### Tuning the net spin moment per atom of MnS (rock salt) by biaxial strain in the (001) plane

We search for the biaxial strain in the (001) plane at which the net spin moment per atom of MnS (rock salt) reaches 2.253 μB within 0.006 μB, computing each run with PBE in Quantum ESPRESSO 7.5. The setup permits runs at -2.4, -1.2, 0, +1.2 and +2.4 %. No intermediate or further settings enter the calculation.

We begin with a run at -2.4 %. It gives 2.195 μB.

The first run uses the outermost setting and returns a value that is too low, so every remaining candidate lies on one side of it. The next run uses 0 % and gives 2.255 μB.

That meets the tolerance, so no further run is needed.